Goal: among 10 crystals that contain magnesium, find one with a band gap of 2.9 eV (tolerance 0.1 eV). Each candidate is calculated separately in Quantum ESPRESSO at the PBEsol level. From previous calculations, the volume per atom of each candidate is listed below.

\begin{tabular}{lr}
\hline
candidate & volume per atom (Å³) \\
\hline
LaMgInO4 (I4mm) & 12.5 \\
Mg2ZnCd2O5 (Cm) & 13.4 \\
BaMg2Si2 (I4/mmm) & 23.2 \\
MgHgO2 (R3m) & 14.3 \\
Mg2CdPbF8 (I4/mmm) & 12.5 \\
Mg6SbAsP2 (C2/m) & 23.4 \\
Li4Mg (C2/m) & 20.2 \\
MgTa2O6 (P4\_2/mnm) & 11.3 \\
Mg3CdO4 (P-43m) & 12.9 \\
MgCd2O3 (Cm) & 14.7 \\
\hline
\end{tabular}

For crystals that contain magnesium, earlier results link a larger volume per atom with a smaller band gap in most cases. Candidates are picked with this in mind.

Run 1 is MgHgO2. Result: 0.0 eV.

The result lies below the target. The next candidate therefore has a smaller volume per atom: MgTa2O6, at 11.3 Å³, which gives 2.9 eV.

It meets the target of 2.9 eV. This is the crystal sought.